Aim: among 12 crystals that contain tin, find one with a band gap of 3.3 eV, within 0.1 eV. Candidates are calculated one by one with HSEsol in VASP. The geometries used here were relaxed with r2SCAN beforehand.

Already known for all candidates is the mean atomic mass:

```
candidate,mean atomic mass (u)
CsSnIBr2 (P4/mmm),107.67
SnPbO3 (cubic perovskite),74.78
Ba4SnPb3S8 (P1),96.63
KYSn2O6 (Amm2),46.14
SiSnAs2 (I-42d),74.16
CuAgHgSnSe4 (Aem2),100.83
HfSn2N4 (P2_1/m),67.42
Sr2TiSnO6 (I4/m),43.78
Cs2SnBr4Cl2 (I4/mmm),86.12
NaYSn2O6 (P4/mmm),44.53
CuAgHgSnSe4 (I-4),100.83
GeSnTeSe (R3m),99.48
```

Earlier results for crystals that contain tin show that a higher mean atomic mass mostly goes with a smaller band gap, which guides the choice.

The first candidate, SnPbO3, gives 3.0 eV.

To go up, the next choice is HfSn2N4, whose mean atomic mass of 67.42 u is lower. It gives 2.0 eV.

Moving away from the target, HfSn2N4 shows that mean atomic mass is not the only factor. The search goes on. Since the result falls short of the target, the next candidate is chosen with a lower mean atomic mass. This is NaYSn2O6, with a mean atomic mass of 44.53 u, and its calculation yields 3.3 eV.

With this result the search has found its crystal, after three runs.